**Adjustment of biaxial strain in the (100) plane to a target volume per atom in BaB2S4 (Cc)**

We determine the biaxial strain in the (100) plane for which the volume per atom of BaB2S4 (Cc) comes to 20.947 Å³, within 0.040 Å³, by a sequence of calculations with PBEsol in Quantum ESPRESSO. At settings other than -1.2, 0, +1.2 and +2.4 %, no runs could be done.

At 0 %, the first calculation yields 20.721 Å³. It is known that stretching a crystal usually gives it more volume. With the current value too low, the search therefore moves to +1.2 %, where the result is 20.957 Å³. With this value the tolerance is met, and the search is complete. Between the runs, exactly 20.947 Å³ is reached at an interpolated setting of about +1.15 %.